Our target is a lattice parameter c of 6.62 Å for VCuCl2F (P2/m), with a tolerance of 0.01 Å. The quantity to vary is the pressure. Calculations are done with r2SCAN in VASP 6.6.1. The calculations are limited to the settings 0, 1.5, 3, 4.5 and 6 GPa.

Step 1: run at 0 GPa. The value is 6.74 Å. The value so far is too high. We know that pressure usually shortens the lattice parameters. This tells us which side to search. The next setting is 3 GPa, and it gives 6.63 Å. This is within the tolerance. The search ends here.